What thickness of a film with (001) faces gives TiO2 (I4_1/amd) the minimum direct gap we want?

We want the thickness of a film with (001) faces at which TiO2 (I4_1/amd) has a minimum direct gap of 2.15 eV, to within 0.02 eV, and we find it with PBE calculations in Quantum ESPRESSO. The choice is limited to the settings that can actually be calculated, namely 4.9, 7.3, 9.7 and 12.1 Å.

To begin with, a run at 7.3 Å gives 1.89 eV.

That lies below the target. To see which way to go, a second run is made at 12.1 Å, and it gives 1.79 eV.

The result moved away from the target, so we turn around and try 4.9 Å, which gives 2.14 eV.

With 2.14 eV at 4.9 Å, the target is met after three runs.